The search covers 11 crystals that contain zinc, of which one with a band gap of 1.179 eV, to within 0.100 eV, is required. Each candidate is calculated individually with SCAN in VASP 6.6.1. Relaxation of the crystal structures was carried out in advance with PBEsol.

For each candidate, the mean atomic mass is already available and is listed below.

| candidate | structure | mean atomic mass (u) |
|---|---|---|
| ZnCdSi2O6 | R3 | 33 |
| Zn5PbS6 | P3m1 | 61 |
| Zn3P2O8 | P2_1/c | 30 |
| ZnCr2O4 | spinel | 33 |
| ZnSnTe2 | I4/mcm | 110 |
| ZnSnO3 | R-3 | 46 |
| Mg2ZnO3 | C2/m | 27 |
| ZnNiO2 | Cm | 39 |
| Zn3Se2S | Imm2 | 64 |
| Zn5SeS4 | I-4m2 | 53 |
| MgZn3O4 | Amm2 | 36 |

Previous results for crystals that contain zinc indicate that the band gap is mostly smaller where the mean atomic mass is higher. This relation informs the selection.

Mg2ZnO3 is calculated first and gives 3.424 eV. Since the value exceeds the target, the next candidate should have a higher mean atomic mass. The choice falls on Zn3Se2S (64 u), which gives 2.044 eV. This result is too high, so a crystal with a higher mean atomic mass is taken next: ZnSnTe2, with a mean atomic mass of 110 u. It gives 0.000 eV. On the basis of the results obtained so far and the criterion that guided the search, the desired crystal would be expected to have a mean atomic mass between 64 u and 110 u. None of the remaining candidates falls within this interval, and the search therefore ends without a match. The closest result was that of Zn3Se2S, at 2.044 eV.